The density of Fe5Si3 (P6_3/mcm) is to be brought to 6.43 g/cm³, within 0.02 g/cm³, by choice of the biaxial strain in the (0001) plane. Runs at several settings are calculated with PBE in VASP 6.6.1. Runs may be carried out at -2, -1, 0, +1 and +2 %, and at no other settings.

A first run at 0 % gives 6.64 g/cm³. Because stretching a crystal usually lowers its density, a value that is too high indicates on which side the next setting should lie. The setting +2 % was taken and yielded 6.44 g/cm³. Since the tolerance is satisfied, the search stops at this point, after two runs.